Search over 15 crystals of space group C2/m for a maximum zone-centre phonon frequency without LO shift of 285.66 cm⁻¹, within 40.00 cm⁻¹. Method: PBE. Program: the unnamed code. One candidate per run. From earlier calculations, the candidates have the following values of mean nearest-neighbour distance.

```
candidate,mean nearest-neighbour distance (Å)
HfTiMo2C4,2.159
AgHgPd2,2.850
CuAgPd2,2.709
NaLi2Bi3S6,2.776
Al2Cu2Pt,2.572
Ta2O5,1.884
Sc2AlN3,2.151
In2Si2O7,1.732
Sc2Si2O7,1.723
Sr4NbAlO8,2.121
Sr4AlSbO8,2.120
AlGaO3,1.820
W2Mo5,2.739
Hf2TiWC4,2.218
SiPb2N2Cl2,2.206
```

For crystals of space group C2/m, earlier results indicate that the maximum zone-centre phonon frequency without LO shift is mostly lower where the mean nearest-neighbour distance is larger. The search uses this to decide which candidate to try.

1. The first candidate is CuAgPd2. Its maximum zone-centre phonon frequency without LO shift is 210.85 cm⁻¹.
2. That is too low. So the next candidate has a smaller mean nearest-neighbour distance: Al2Cu2Pt, with 2.572 Å. It gives 304.22 cm⁻¹.

This is the crystal searched for. The search ends.